**Finding a crystal with a chosen formation energy among crystals of space group P4/mmm**

Which crystal should we pick? The candidates are 10 crystals of space group P4/mmm. The goal is a formation energy of -3.420 eV/atom, within 0.100 eV/atom. We compute the formation energy of each candidate separately, with r2SCAN in VASP. From earlier calculations, we have the following values of mean nearest-neighbour distance.

```
candidate   mean nearest-neighbour distance (Å)
Y2TiAlO6                                  2.017
Li6BiSb                                   2.849
TiNbN2                                    2.162
NiRu2Si2Ge                                2.501
CsCu4As3                                  2.559
ScAl2BiO6                                 1.991
SrSc2HfO6                                 2.129
CaTi2PbO6                                 2.098
LuPb2AsS6                                 2.598
BaYFe2O5                                  2.125
```

In earlier results for crystals of space group P4/mmm, mean nearest-neighbour distance and formation energy mostly rise together. So we pick candidates by their mean nearest-neighbour distance.

Candidate one is NiRu2Si2Ge, with a result of -0.364 eV/atom.

Too high, so the next pick has a smaller mean nearest-neighbour distance. That is Y2TiAlO6, at 2.017 Å, and it comes out at -3.401 eV/atom.

This crystal is the one we were looking for.